# Maximum zone-centre phonon frequency without LO shift among crystals of space group I4_1md

Among 10 crystals of space group I4_1md, the one sought has a maximum zone-centre phonon frequency without LO shift of 850 cm⁻¹, allowing 30 cm⁻¹. Its maximum zone-centre phonon frequency without LO shift is obtained candidate by candidate with PBEsol in VASP. Each candidate's mean nearest-neighbour distance, taken from earlier calculations, is shown in the following table.

| candidate | mean nearest-neighbour distance (Å) |
|---|---|
| TaP | 2.5106 |
| NbN | 2.2053 |
| Sb2Te3 | 2.9093 |
| TaAs | 2.5967 |
| TaN | 2.2074 |
| GeSnO4 | 1.9139 |
| In2Se3 | 2.5579 |
| SnSiO4 | 1.8126 |
| HfSiO4 | 1.8079 |
| CaPdTe | 2.7956 |

Within crystals of space group I4_1md, earlier results link a larger mean nearest-neighbour distance to a lower maximum zone-centre phonon frequency without LO shift in most cases, which guides the choice of candidates.

For TaN, the first candidate, the calculation gives 599 cm⁻¹. Since the result falls short of the target, HfSiO4 follows, its mean nearest-neighbour distance being smaller at 1.8079 Å. The result is 893 cm⁻¹. Joining the two latest results by a straight line points to a mean nearest-neighbour distance of roughly 1.8663 Å. GeSnO4, with 1.9139 Å, is nearest among those left and yields 798 cm⁻¹. Linear estimate: a mean nearest-neighbour distance near 1.8559 Å. The closest remaining candidate is SnSiO4, at 1.8126 Å, with a result of 855 cm⁻¹. The answer is SnSiO4, whose result of 855 cm⁻¹ meets the target after four runs.